The aim here is to find the shear strain between [1-100] and [0001] at which ZnS (wurtzite) has a band gap of 2.09 eV, within 0.01 eV. The calculations use PBEsol in GPAW 26.7.0. The available runs cover 0, +2.25, +4.5 and +6.75 %, and nothing in between or beyond.

A first calculation at 0 % comes out at 2.16 eV. An extreme setting was tried first. The value there is too high. Only one direction is left open. Setting +2.25 % is run next. It yields 2.13 eV.

A linear estimate from the last two runs points to about +5.2 %. We use +4.5 %, the closest setting available, and get 2.09 eV. This lands within the tolerance around the target of 2.09 eV, so no further runs are needed.